For ZnCdTe2 (P-4m2), the biaxial strain in the (001) plane is sought at which the maximum zone-centre phonon frequency without LO shift equals 169.17 cm⁻¹ to within 0.50 cm⁻¹. The runs were made in GPAW with LDA. For this question, results can be obtained at 0, +1.2, +2.4 and +3.6 % only.

A first run was made at +1.2 %, giving 176.12 cm⁻¹. The result is too high. Since one run does not show which way to go, a second run was made at +2.4 %, giving 172.62 cm⁻¹. According to a straight line through the last two points, the target lies at about +3.6 %. A run at the nearest setting, +3.6 %, yielded 169.09 cm⁻¹. This agrees with the target of 169.17 cm⁻¹ within the tolerance. The search is therefore completed, after three runs.